### Density across crystals that contain nickel: locating a match

Here 11 crystals that contain nickel are searched for a density of 4.8 g/cm³, within 0.2 g/cm³. PBE runs in CP2K take them one after another. Candidates with their known mean atomic mass:

| candidate | structure | mean atomic mass (u) |
|---|---|---|
| SrNi2As2 | P4/nmm | 71 |
| Al2NiCu | P4mm | 44 |
| Ni3PtSi4 | R3 | 60 |
| NiPd2MoGe2 | P-4m2 | 85 |
| LiNiO2 | R-3m | 24 |
| BaNiSeO | Cmcm | 73 |
| CoNiP2 | P-3m1 | 45 |
| Ti2NiMo3 | Cm | 74 |
| NiPtSi2 | P4mm | 77 |
| TaNiSi | half-Heusler | 89 |
| TaNiGe | P4/nmm | 104 |

The choice rests on earlier results for crystals that contain nickel. There, the density is mostly higher where the mean atomic mass is higher.

The first candidate is NiPtSi2. Its density comes out as 9.6 g/cm³. To bring the value down, the next candidate has a lower mean atomic mass: LiNiO2 (24 u). It returns 4.7 g/cm³. This is the crystal that was looked for.